### Adjusting strain along [0001] under uniaxial stress to reach a target uniaxial stress for Zn2SiGeSe6 (R3)

I want the strain along [0001] under uniaxial stress that brings the uniaxial stress of Zn2SiGeSe6 (R3) to -0.3 GPa, within 0.1 GPa, and I find it through rVV10 calculations in Quantum ESPRESSO. Runs are possible at -1.5, -0.75, +0.75 and +1.5 %, and at no settings outside this list.

My first run is at +0.75 % and gives 0.3 GPa. So far the result has been too high. More stretching needs more tensile stress, which is why I chose -0.75 % for the next run. The result was -0.3 GPa. This result is close enough to the target of -0.3 GPa, and I end the search after two runs.